Al3GaSb4 (P-43m): finding the share of Sb replaced by As for a given formation energy

For Al3GaSb4 (P-43m), which share of Sb replaced by As gives a formation energy of -0.10 eV/atom, within 0.01 eV/atom? Each run is a PBEsol calculation in VASP 6.6.1. Only the following settings are available: 0, 25, 50, 75 and 100 %.

First run: 100 %, giving -0.40 eV/atom. A value that is too low at an end setting leaves one direction open. The search takes that direction. 75 % gives -0.30 eV/atom. A straight line through the last two runs reaches the target at about 25 %. The nearest available setting is 25 %. It gives -0.16 eV/atom. From the last two runs, a straight line puts the target at about 4 %. At 0 % the value is -0.11 eV/atom. That meets the tolerance, and the search stops after four runs.